### Lattice parameter a of SnS2 (single layer) as a function of share of S replaced by Se

At what share of S replaced by Se does the lattice parameter a of SnS2 (single layer) reach 3.80 Å, within 0.01 Å? Calculations with PET-OMAD-S in UPET answer this. Each run must use one of the listed settings. These are 0, 37.5, 50, 75 and 100 %.

At 75 %, the first run gives 3.77 Å.

The result is too low. One run says nothing about direction. So 100 % is tried. The result is 3.81 Å. The result matches 3.80 Å within the tolerance. We stop here.